## Which pressure brings the density of SrSnO3 (cubic perovskite) to a set value?

At which pressure does the density of SrSnO3 (cubic perovskite) reach 6.38 g/cm³, within 0.02 g/cm³? You answer this with rigid-ion Morse calculations in LAMMPS. Only the settings 0, 2.5, 5 and 10 GPa are available for runs.

The search begins at 10 GPa, which gives 6.64 g/cm³. So far the result is too high. We know that pressure raises the density. This tells us which side to search, and the next run uses 2.5 GPa, which gives 6.37 g/cm³. That meets the target within the tolerance. The search ends here, after two runs.